Locating a crystal with a specified minimum direct gap among crystals of two elements

Among 14 crystals of two elements, a crystal with a minimum direct gap of 1.88 eV, within 0.20 eV, was sought. Candidates were calculated one after another with AM05 in VASP 6.6.1. The crystal structures had been relaxed with PBEsol before these calculations were made. For all candidates, the mean atomic mass had already been established. It is listed below.

```
candidate,mean atomic mass (u)
SiGe (zinc blende),50.36
Nb2O5 (Pmmn),37.97
CdTe (wurtzite),120.00
Ga2S3 (R-3c),47.13
ZrO2 (I4_1/amd),41.07
SiO2 (P3_221),20.03
AgP2 (P2_1/c),56.61
MgS (P6_3mc),28.18
SiO2 (C222_1),20.03
Si4Sn (C2),46.21
Ta2O5 (I4/mmm),63.13
GaN (zinc blende),41.87
SiC (P6_3mc),20.05
SiGe (P6_3/mmc),50.36
```

For crystals of two elements, a higher mean atomic mass had mostly coincided with a smaller minimum direct gap in earlier results, so candidates were selected with this in mind. Starting with SiGe (zinc blende), the minimum direct gap was found to be 1.59 eV. As the result lay below the target, Si4Sn was taken next for its lower mean atomic mass of 46.21 u, and it gave 1.04 eV. Contrary to the rule of thumb, Si4Sn moved the result away from the target. The mean atomic mass evidently did not decide the outcome on its own, and the search went on. To bring the value up, the search moved to a lower mean atomic mass: Nb2O5, with 37.97 u, gave 2.87 eV. A linear estimate from the last two results put the target near a mean atomic mass of 42.43 u. The closest remaining candidate was GaN (41.87 u), which gave 1.81 eV. This was the crystal that had been sought, and the search ended there.